### Exercise: choosing among crystals that contain zinc by formation energy

Find, among 13 crystals that contain zinc, one with a formation energy of -0.9189 eV/atom within 0.0400 eV/atom. Each candidate is calculated in turn with PBEsol in GPAW.

Below, mean nearest-neighbour distance for each candidate, taken from earlier calculations.

```
candidate	mean nearest-neighbour distance (Å)
TiTaZnPt (P4mm)	2.7332
Li4ZnCdCl8 (F-43m)	2.4049
Zn3CdS4 (Pm)	2.3398
ZnBeS2 (P-4m2)	2.1728
LaMn4Zn8 (I4/mmm)	2.6100
Zn2CdTe2Se (I-4m2)	2.5824
Li2Zn2AsP (P-4m2)	2.4909
ZnSnAsP (P3m1)	2.4482
MgZnHgTe3 (Imm2)	2.7160
ZnCd3Te2Se2 (Pm)	2.5859
ZnAl2 (Immm)	2.7758
Zn2Cd2Te2SeS (P3m1)	2.4917
Mg2ZnCdSe4 (Cm)	2.5111
```

Earlier results for crystals that contain zinc show that a larger mean nearest-neighbour distance mostly goes with a higher formation energy. This guides the choice.

We start with Zn2Cd2Te2SeS: -0.5077 eV/atom. The result is above the target, so we move to a smaller mean nearest-neighbour distance and take Zn3CdS4, at 2.3398 Å. Result: -0.7650 eV/atom. Too high, so the next pick has a smaller mean nearest-neighbour distance: ZnBeS2, 2.1728 Å, giving -0.9422 eV/atom. This is the one looked for. It agrees with -0.9189 eV/atom within the tolerance.